Our task is to find the biaxial strain in the (110) plane at which IrO2 (rutile) has an in-plane stress of 13.88 GPa, within 1.00 GPa. We shall do this by running r2SCAN calculations in VASP. We are limited to a fixed set of settings here, namely -2, -1, +1 and +2 %, so no other values can be chosen.

At -2 %, the first run comes out at -16.04 GPa. So far the value is too low. Since more stretching needs more tensile stress, the next setting to try is +1 %, which gives 7.00 GPa.

A linear estimate from the last two runs points to about +1.9 %. The nearest setting we can use is +2 %, and it gives 13.29 GPa. This lies within the tolerance, so the search is finished after three runs.